## Target lattice parameter b for Si5Ge6Pb (Cm): search over share of Ge replaced by C

Calculations with PBEsol in VASP are used to determine the share of Ge replaced by C at which the lattice parameter b of Si5Ge6Pb (Cm) equals 3.59 Å, within 0.05 Å. Runs can be performed at 0, 33.3, 50, 83.3 and 100 %, and at no other setting.

The first run, at 0 %, gives 3.99 Å. The first run used the extreme setting at one end of the available range, and its value was already too high. Only settings on one side of it could therefore bring the value down, and the next run used 33.3 %, which gave 3.71 Å. A linear estimate based on the last two runs points to about 48 %, and the nearest available setting, 50 %, yields 3.45 Å. The target of 3.59 Å falls between the results for 33.3 % and 50 %, which are neighbouring settings. Both results miss it by more than the tolerance. The nearest is 33.3 %, which gives 3.71 Å. On a straight line between the two, the target corresponds to roughly 41 %.